For AlAgTeSe (I2_12_12_1), the share of Al replaced by Ga is adjusted until the calculated lattice parameter a lies within 0.0006 Å of 8.6458 Å. All runs use PBEsol in VASP. Runs can be performed at 0, 25, 50, 75 and 100 %, and at no other setting.

A first calculation at 75 % returns 8.6357 Å. Result below target, direction unknown. Second run at 50 %: 8.6368 Å.

The change was in the correct direction but too small. Continuing to 25 % gives 8.6418 Å. A straight line through the last two runs reaches the target at about 5 %. The nearest available setting is 0 %, which gives 8.6458 Å. With this result the target of 8.6458 Å is reached within the tolerance, and the search stops.

The table gives every run in order of execution.

```
share replaced (%),a (Å)
75,8.6357
50,8.6368
25,8.6418
0,8.6458
```